### A target band gap among crystals that contain tin

Which of 9 crystals that contain tin has a band gap of 0.701 eV, within 0.060 eV? The band gap is calculated for one candidate at a time with PBEsol+D3 in SIESTA. The table below lists the mean nearest-neighbour distance of each candidate, as known from earlier calculations.

```
candidate   structure  mean nearest-neighbour distance (Å)
BaSnF4         P4/nmm                                2.335
CdSnO2           P4mm                                2.226
CaSn2O5          C2/c                                2.028
Sn4Te3SeS4       P3m1                                2.729
Mg6SiGeSn        Imm2                                2.760
ZnSnSe2           R3m                                2.558
Ca6GeSnO2       Fm-3m                                2.544
CdSnO3            R3c                                2.095
Zn2GeSnAs4        I-4                                2.452
```

Among crystals that contain tin, a larger mean nearest-neighbour distance has in earlier results mostly gone together with a smaller band gap. The search draws on this tendency.

We begin with Ca6GeSnO2, which gives 0.000 eV. The next candidate, BaSnF4, has a smaller mean nearest-neighbour distance of 2.335 Å, since the last result was too low. It gives 3.331 eV. By a linear estimate from the last two results, the target corresponds to a mean nearest-neighbour distance near 2.500 Å. The closest remaining candidate is Zn2GeSnAs4 (2.452 Å), which yields 0.149 eV. The rule that guided the search, together with the results obtained, points to a mean nearest-neighbour distance between 2.335 Å and 2.452 Å. No candidate that remains untried has a mean nearest-neighbour distance in this range. The search therefore ends here without a result. Of the crystals computed, Zn2GeSnAs4 came closest, with 0.149 eV.